This search targets a formation energy of −0.64 eV/atom (within 0.06 eV/atom) among 9 crystals that contain cobalt. I calculate candidates one by one with r2SCAN+rVV10 in the unnamed plane-wave code.

I start from the mean nearest-neighbour distance values of the candidates, known from earlier calculations and collected in the following table.

| candidate | structure | mean nearest-neighbour distance (Å) |
|---|---|---|
| Co2Ru3Si10 | I4/mmm | 2.352 |
| Zn2CdCo6Si3 | Cmmm | 2.371 |
| Hf3Co2Si3 | Cmcm | 2.427 |
| Al6CoNi3Ru2 | Cmmm | 2.476 |
| Al2InFe3Co6 | Immm | 2.431 |
| La2ZrCoO6 | Fm-3m | 2.155 |
| TiCoCl6 | R3 | 2.357 |
| MgCd3Co2O6 | P31m | 2.007 |
| HfCo3 | R-3m | 2.492 |

Among crystals that contain cobalt, a larger mean nearest-neighbour distance has mostly gone with a higher formation energy in earlier results, and I rely on this to choose among the candidates.

MgCd3Co2O6 is calculated first and gives −1.39 eV/atom. With the result below the target, I move to La2ZrCoO6, whose mean nearest-neighbour distance of 2.155 Å is larger. The calculation gives −3.08 eV/atom. With La2ZrCoO6, the value moved away from the target. Evidently the mean nearest-neighbour distance is not the only factor at play. Since the value is too low, the next candidate should have a larger mean nearest-neighbour distance. I take Al6CoNi3Ru2 (2.476 Å), which yields −0.68 eV/atom. This crystal is the one sought, as its value is close enough to −0.64 eV/atom to meet the tolerance.